This entry searches 8 crystals of space group Pnma that contain selenium for one with a Young's modulus of 78 GPa, within 2 GPa. Each candidate is calculated in turn with PET-OMat-S+D3(BJ) in UPET.

The volume per atom of each candidate comes from earlier calculations and is collected in the following table.

| candidate | volume per atom (Å³) |
|---|---|
| SbAsSe3 | 25.069 |
| LaInSe3 | 26.063 |
| LaScSe3 | 25.044 |
| LaYSe3 | 27.491 |
| MoTeSe | 22.349 |
| ScSbSe3 | 23.280 |
| HgSe | 26.431 |
| In2SeS | 27.965 |

Among crystals of space group Pnma that contain selenium, a larger volume per atom has mostly gone with a lower Young's modulus in earlier results. That is a useful guide for picking the next candidate.

The search starts with LaInSe3, which gives 53 GPa. Since the result is below the target, a crystal with a smaller volume per atom comes next. ScSbSe3, at 23.280 Å³, gives 70 GPa. Too low. Moving to a smaller volume per atom, the next choice is MoTeSe (22.349 Å³), which yields 80 GPa. The result falls within the tolerance, so this crystal is the answer and no more candidates need checking.